A search among crystals of space group Cm for a given band gap

To identify which of 11 crystals of space group Cm has a band gap of 0.755 eV, within 0.060 eV, candidates are calculated singly with PBEsol in VASP 6.6.1.

The table lists the formation energy of the candidates, as obtained in earlier calculations.

| candidate | formation energy (eV/atom) |
|---|---|
| Ta4Co6CuRu | -0.1776 |
| Pt3TeSe4S | -0.3983 |
| GaIn2B3N6 | -0.3223 |
| Ta2Nb2SbAs4P3 | -0.5665 |
| ZnHgSnTe3 | -0.1465 |
| AlIn2Sb2P | -0.1409 |
| In4BSb3As2 | 0.0566 |
| Sc2AlN3 | -1.6736 |
| Al7SbAs2P4 | -0.4442 |
| Ga3In4Sb4As3 | -0.1336 |
| Mg2Zn3O5 | -1.9677 |

The choice of candidates follows a trend seen in earlier results for crystals of space group Cm, where a higher formation energy mostly goes with a smaller band gap.

1. The first candidate is In4BSb3As2, with a calculated band gap of 0.000 eV.
2. With the result too low, the search turns to a lower formation energy. Ta2Nb2SbAs4P3, with -0.5665 eV/atom, gives 0.000 eV.
3. This is below the target, so the next candidate has a lower formation energy: Sc2AlN3, with a formation energy of -1.6736 eV/atom. It gives 1.260 eV.

The search ends without a match. From the results so far and the rule that guided the search, the wanted crystal should have a formation energy between -1.6736 eV/atom and -0.5665 eV/atom, but none of the untried candidates lies in that interval. The closest result was that of Sc2AlN3, at 1.260 eV.